Target: a refractive index of 2.32, within 0.04, among 15 crystals of space group C2/m. Candidates were calculated one by one with PBEsol in the unnamed code. For each candidate, the band gap from earlier calculations is as follows:

```
candidate   band gap (eV)
Ba2Nb2O7            4.348
InAlN2              1.456
In2Ge2O7            1.994
Sc2GaIn2N5          1.444
CrPb2O5             1.598
Lu2O3               3.737
Na3ClF2             4.866
ZrIn2F6             2.661
Sr2Nb2O7            4.021
Ca2Nb2O7            4.067
Ca5SeS4             2.023
Al2O3               4.543
TiO2                2.808
ThHf2O6             5.000
Mg2Nb2O7            3.405
```

Going by earlier results for crystals of space group C2/m, candidates with a larger band gap should mostly have a lower refractive index, so the choice is made on that basis. Starting with Mg2Nb2O7, we obtain 1.94. Below the target, hence a smaller band gap: Ca5SeS4, with 2.023 eV, gives 2.31. Ca5SeS4 meets the target with 2.31, after two runs.